Finding the biaxial strain in the (0001) plane that gives ZnO (wurtzite) the wanted mean nearest-neighbour distance

Question: at which biaxial strain in the (0001) plane does ZnO (wurtzite) reach a mean nearest-neighbour distance of 2.016 Å, to within 0.001 Å? The answer comes from PBE calculations run in VASP. The available runs cover 0, +0.75, +1.5 and +2.25 %, and nothing in between or beyond.

Starting at 0 %, we get 2.003 Å. The value so far is too low. Since stretching a crystal usually moves its atoms apart, the next setting to try is +0.75 %, which gives 2.009 Å. From the last two runs, a linear estimate gives roughly +1.63 %. The next run is at +1.5 %, the nearest available, and gives 2.016 Å. That result is within the tolerance, which ends the search.